Search among crystals that contain lanthanum for a specified elastic constant C11

Question: which of 12 crystals that contain lanthanum has an elastic constant C11 of 119 GPa, within 9 GPa? The elastic constant C11 is calculated for one candidate at a time with MACE-MPA-0 in MACE 0.3.16.

For each candidate, the mean nearest-neighbour distance is already known from earlier calculations:

```
candidate   structure  mean nearest-neighbour distance (Å)
LaYBr3Cl3         P-6                                 2.93
Cs2LaTa2O8     P4/mmm                                 2.31
PaBa2LaO6       Fm-3m                                 2.40
Ba2LaNbO6       Fm-3m                                 2.27
LaGdTeO2         P3m1                                 2.50
LaCr2BO6          R32                                 1.77
LaTiSeO2       P4/mmm                                 2.28
LaO         rock salt                                 2.55
La2CuAgSi2      P-6m2                                 2.74
KLaZr2O6        Fm-3m                                 2.26
LaYAl2O6        Fm-3m                                 2.04
La3Pd3As4       I-43d                                 2.77
```

For crystals that contain lanthanum, earlier results link a larger mean nearest-neighbour distance to a lower elastic constant C11 in most cases. The choice of candidates follows that trend.

1. Run 1: Ba2LaNbO6, with 225 GPa.
2. Next, LaO, picked for its larger mean nearest-neighbour distance of 2.55 Å because the last value was too high. It returns 269 GPa.
3. LaO goes against the rule of thumb, showing that mean nearest-neighbour distance does not fully determine the result. Further candidates follow. With the result too high, the search moves to LaYBr3Cl3, whose mean nearest-neighbour distance is 2.93 Å, a larger value. It yields 33 GPa.
4. Linear estimate from the last two results: a mean nearest-neighbour distance of about 2.79 Å. The closest candidate left is La3Pd3As4, at 2.77 Å, which yields 91 GPa.
5. Drawing a straight line through the last two points places the target near a mean nearest-neighbour distance of 2.69 Å. La2CuAgSi2 (2.74 Å) is nearest among those left and gives 124 GPa.

This is the crystal the search was looking for, so it ends here.